Finding the biaxial strain in the (0001) plane that gives BiFeO3 (R3c) its wanted maximum zone-centre phonon frequency without LO shift

For BiFeO3 (R3c), we search for the biaxial strain in the (0001) plane that brings the maximum zone-centre phonon frequency without LO shift to 637 cm⁻¹, within 2 cm⁻¹. Each run uses r2SCAN in the unnamed plane-wave code. The available runs use -3, -2, -1 and 0 %, and nothing lies in between.

At 0 %, the first calculation yields 630 cm⁻¹. The search starts at the end of the available range, but the value there is too low. As a result, every remaining candidate lies on one side, and -1 % comes next. It yields 642 cm⁻¹. The target of 637 cm⁻¹ lies between the results for -1 % and 0 %, two neighbouring settings, but neither result falls within the tolerance. The closest is -1 %, with 642 cm⁻¹. A straight line between the two results reaches the target at about -0.6 %.